Which of 9 crystals of space group Imm2 has a transverse speed of sound of 2.36 km/s, within 0.08 km/s? The transverse speed of sound is calculated for one candidate at a time, with PET-OMat-S+D3(BJ) in UPET 0.3.1. For each candidate, earlier calculations provide the volume per atom. These values are given in the table.

```
candidate    volume per atom (Å³)
CsInP2S6                    26.57
Al5B2P7                     17.42
Hf3Si3N8                    11.29
AlGa2Sb2As                  26.78
Zr3Si3N8                    11.53
Al2InP2N                    18.14
Cd4HgSe5                    28.87
Cd4HgTe3Se2                 32.28
Zn2HgSe2S                   23.65
```

For crystals of space group Imm2, earlier results link the volume per atom and the transverse speed of sound. A larger volume per atom mostly means a lower transverse speed of sound. The choice of candidates follows this rule. CsInP2S6 is the first candidate. It gives 1.63 km/s. The result is below the target. The next choice is Zn2HgSe2S, with a smaller volume per atom of 23.65 Å³. It gives 1.91 km/s. Joining the last two results by a straight line points to a volume per atom near 18.96 Å³. Al2InP2N is nearest among those left, with 18.14 Å³, and gives 3.62 km/s. The search ends without a match. From the results so far and the search rule, the wanted crystal should have a volume per atom between 18.14 Å³ and 23.65 Å³. No untried candidate lies in that range. The closest result was that of Zn2HgSe2S, at 1.91 km/s.